The task is to set the pressure so that the minimum direct gap of Tl3AsS3 (R3m) is 0.70 eV, give or take 0.05 eV. We use PBE calculations in CP2K. Only the following settings are possible for the runs: 0, 2, 4 and 6 GPa.

The first result, at 0 GPa, is 1.24 eV. The search started at one end of the range, and the result was too high. That leaves only the settings on one side. I chose 2 GPa for the next run. The result was 0.80 eV. The last step helped, but it was too small. The next run is at 4 GPa, further on. It gives 0.53 eV. 2 GPa and 4 GPa are neighbouring settings. Their results enclose the target of 0.70 eV. Still, both miss the tolerance. The nearer result is for 2 GPa, at 0.80 eV. A straight line between them meets the target at about 2.7 GPa.